Which of 14 films with (001) faces had an electron affinity of 1.648 eV, within 0.200 eV? We calculated one candidate after another with r2SCAN in VASP. Before these calculations, the crystal structures were relaxed with PBEsol.

Values of band gap for all candidates were already available from earlier calculations:

| candidate | crystal structure | film | band gap (eV) |
|---|---|---|---|
| MgS(001) | rock salt | 10.4 Å | 3.584 |
| Si(001) | diamond | 8.2 Å, H-capped | 1.713 |
| SnTe2(001) | Pa-3 | 7.5 Å | 0.716 |
| LiGaO2(001) | I4_1/amd | 4.3 Å | 1.503 |
| Li2CO3(001) | C2/c | 11.2 Å | 5.774 |
| Ti3Se2O4(001) | – | 7 Å, Se at the surface | 0.828 |
| Na3Li2Cl5(001) | – | 14 Å, Li at the surface | 5.814 |
| BaH2(001) | Pnma | 7.8 Å | 3.097 |
| Si3Ge2(001) | C2/m | 16.0 Å, H-capped | 1.176 |
| NiWO4(001) | P2/c | 4.9 Å | 1.901 |
| Rb2CaH3Br(001) | – | 15 Å, Br at the surface | 4.093 |
| Na3PS4(001) | – | 14 Å, S at the surface | 2.867 |
| HfO2(001) | P2_1/c | 10.3 Å | 4.269 |
| Ti2SO3(001) | – | 9 Å, S at the surface | 2.317 |

For films with (001) faces, a larger band gap had mostly come with a smaller electron affinity in earlier results, so the search followed that trend.

The electron affinity of LiGaO2(001), the first candidate, was 4.502 eV. To bring the value down, we picked HfO2(001), with a larger band gap of 4.269 eV, and obtained 3.145 eV. Since the result was too high, we chose Na3Li2Cl5(001), with a larger band gap of 5.814 eV. It gave 1.693 eV. It met the target of 1.648 eV, so no further crystals were examined.